Calculations in GPAW 26.7.0 with r2SCAN give the ionisation energy of one candidate at a time. The search covers 10 films that contain tellurium. The target is 5.63 eV, within 0.03 eV. The band gap of every candidate is known from earlier calculations. Here they are.

| candidate | crystal structure | film | band gap (eV) |
|---|---|---|---|
| Zn3Te2Se(11-20) | P3m1 | 8.5 Å | 2.22 |
| CdPbTeS(11-20) | R3m | 8.4 Å | 1.49 |
| Ge2BiSbTe5(010) | Cm | 9.1 Å | 0.20 |
| Pb4Te2SeS(010) | C2/m | 4.4 Å | 1.68 |
| GeTe(11-20) | R3m | 6.3 Å | 0.79 |
| B2Te5(100) | I4/m | 7.6 Å | 1.04 |
| ZnTe(110) | zinc blende | 4.4 Å | 2.73 |
| Tl2CdGeTe4(100) | I-42m | 8.3 Å | 1.24 |
| Zn2HgTe3(11-20) | P3m1 | 4.4 Å | 2.20 |
| MgTe(10-10) | P6_422 | 10.3 Å | 2.39 |

Earlier results for films that contain tellurium show a trend. Those with a larger band gap mostly have a higher ionisation energy. This guides the choice. The search begins with Ge2BiSbTe5(010). It gives 4.71 eV. The value is below the target. Next is Zn2HgTe3(11-20), with a larger band gap of 2.20 eV. It gives 5.52 eV. A straight line through the last two results puts the target at a band gap of about 2.47 eV. Of those left, MgTe(10-10) comes nearest, at 2.39 eV. It gives 5.87 eV. Draw a straight line through the last two results. It reaches the target near a band gap of 2.26 eV. The closest remaining candidate is Zn3Te2Se(11-20) (2.22 eV), which gives 5.60 eV. The result matches 5.63 eV within the tolerance. The search among the crystals stops here.